Identification of a crystal with a specified effective electron mass among crystals that contain indium

From a set of 11 crystals that contain indium, a crystal with an effective electron mass of 0.49 mₑ, within 0.02 mₑ, is to be found by successive PBE calculations with GPAW. The crystal structures were not relaxed in these calculations but taken from a prior relaxation with PBE+D3(BJ). For each candidate, the band gap obtained in earlier calculations is summarised in the table below.

```
candidate         band gap (eV)
AlInAg2Cl8 (P-1)          1.883
GaInS2 (P-3m1)            1.003
InAgCl4 (C2/m)            1.775
Ga3InSe2S2 (Pm)           0.972
Ga3InSe3S (P3m1)          0.556
GaIn3Se3S (P3m1)          0.403
GaInSe2 (R3m)             0.343
In4Se3S (P3m1)            0.447
GaInSeS (R3m)             0.775
ScInO3 (P3m1)             1.186
Ga2InSe2S (Cm)            0.792
```

In previous results for crystals that contain indium, the band gap and the effective electron mass tend to rise together, so a larger band gap is taken to indicate a larger effective electron mass when candidates are selected. ScInO3 is calculated first and gives 0.29 mₑ. The result lies below the target, and the next candidate is therefore InAgCl4, whose band gap is larger at 1.775 eV. A value of 0.48 mₑ is obtained. With this value, the target of 0.49 mₑ is reached, and this crystal was taken as the answer after two runs.